**Tuning the lattice parameter a of SrIF (single layer) through the share of Sr replaced by Ba**

The aim of this part of the work was to locate the share of Sr replaced by Ba for which the lattice parameter a of SrIF (single layer) equals 4.459 Å within a tolerance of 0.010 Å. The calculations were carried out with PBEsol in VASP 6.6.1. Since runs are possible only at 0, 25, 50, 75 and 100 %, the answer is restricted to these values.

At 75 %, the initial run gives 4.401 Å. As this falls short of the target and the direction of the dependence was not yet known, we made a second run at 100 % and obtained 4.466 Å. This value lies within the tolerance, so the search was complete after two runs.